Our aim was to find a candidate among 14 crystals of two elements with a transverse speed of sound within 0.10 km/s of 2.68 km/s. The calculations were done one crystal at a time in UPET with PET-OMat-S.

The known mean atomic mass values of the candidates are these:

```
candidate    structure  mean atomic mass (u)
SeS3             Im-3m                 43.79
ZrZn3       Cu3Au type                 71.84
W6C5              C2/m                105.74
ScSb         rock salt                 83.36
Ta3W            P4/mmm                181.67
SiPb3           P6_3mc                162.42
Si3Ge7            Imm2                 59.27
InBi       zinc blende                161.90
CoRh         NiAs type                 80.92
Ge3N4            Fd-3m                 39.13
NbO2            rutile                 41.63
CaMg2         P6_3/mmc                 29.56
Sc4Te          P-42_1c                 61.48
SnO2               R32                 50.24
```

For crystals of two elements, a higher mean atomic mass usually goes along with a lower transverse speed of sound, based on earlier results. This helped us choose the next candidate.

First we calculated ScSb: 2.42 km/s. This is too low, so next we tried a crystal with a lower mean atomic mass: ZrZn3, whose mean atomic mass is 71.84 u. It gives 2.31 km/s. With ZrZn3 the value moved the wrong way, even though the rule of thumb said otherwise. The mean atomic mass alone does not settle it, so we went on. To bring the value up, we need a lower mean atomic mass. Si3Ge7 has 59.27 u and gives 3.34 km/s. A linear estimate based on the last two results gives a mean atomic mass of about 67.32 u. Of the remaining crystals, Sc4Te is closest at 61.48 u, and its result is 2.75 km/s. Since this is within the tolerance of the target, we can stop here.